# Which of the crystals that contain gallium has the wanted density

Among 13 crystals that contain gallium, a crystal with a density of 4.947 g/cm³, within 0.100 g/cm³, is sought. Each density comes from an LDA calculation in the unnamed code, done one candidate after another. The mean atomic mass of each candidate is already known and is listed below.

| candidate | structure | mean atomic mass (u) |
|---|---|---|
| Ga2HgAs2 | Cmmm | 98.0 |
| Ga2AsP | P3m1 | 61.3 |
| AlGa2Sb3 | P3m1 | 88.6 |
| GaInSb2 | R3m | 107.0 |
| Ga2BiAs | R3m | 105.8 |
| ScAlGa2O6 | Cm | 30.7 |
| GaBi | NiAs type | 139.4 |
| Ga3InAs4 | P-43m | 78.0 |
| Y2GaP3 | P-6m2 | 56.7 |
| GaInAs2 | P3m1 | 83.6 |
| ScGaTeSe2 | R3m | 80.0 |
| Ga2In2N3F3 | R3 | 46.8 |
| GaS | R-3m | 50.9 |

Among crystals that contain gallium, a higher mean atomic mass has mostly gone with a higher density in earlier results. The search uses this as a guide.

First, GaBi is calculated, giving 9.281 g/cm³.

Since the result is too high, GaS is chosen for its lower mean atomic mass (50.9 u). It gives 4.096 g/cm³.

From a linear estimate through the last two results, the target lies near a mean atomic mass of 65.4 u. The closest remaining candidate is Ga2AsP, at 61.3 u, giving 4.908 g/cm³.

The search is complete, since this crystal's result is within the tolerance.